Finding the strain along [001] under uniaxial stress that gives Si2Ge3Sn (Imm2) the wanted uniaxial stress

The question here is what strain along [001] under uniaxial stress brings the uniaxial stress of Si2Ge3Sn (Imm2) to −0.834 GPa, to within 0.090 GPa. Calculations with PBEsol in GPAW answer it. Calculations were possible at -1, -0.5, +0.5 and +1 %, and at no other settings.

Starting at +0.5 % gives 0.452 GPa. More stretching needs more tensile stress. Given that the value is too high, −1 % is the sensible next setting, and it gives −0.884 GPa. Close enough to the target of −0.834 GPa. Done after two runs. If one wanted exactly −0.834 GPa, interpolation points to about −0.944 %.